Question: what pressure gives InTlSe2 (I4/mcm) an elastic constant C12 of 39.36 GPa, within 1.00 GPa? Runs at several settings with PBEsol in VASP 6.6.1 answer it. Only the following settings can be run: 0, 1.5, 3, 4.5 and 6 GPa.

A first calculation at 1.5 GPa gives 23.24 GPa. Too low. One run alone does not tell which way to move, so a second run follows at 0 GPa, giving 17.92 GPa. A linear estimate through the two latest runs points to about 6.0 GPa. Taking the nearest setting, 6 GPa, we obtain 39.36 GPa. With this, the target 39.36 GPa is met within the tolerance. The search is complete.